This memo reports a search for the biaxial strain in the (001) plane at which MnAg2SnS4 (I-42m) has a density of 4.720 g/cm³, to within 0.005 g/cm³. All runs use PBEsol in VASP. Runs are available only at -2, -1, 0, +1 and +2 %.

Starting at +1 % yields 4.743 g/cm³. So far the value is too high, and stretching a crystal usually lowers its density. On that basis +2 % is next. Outcome: 4.720 g/cm³. That is within tolerance of the target, so the search stops here.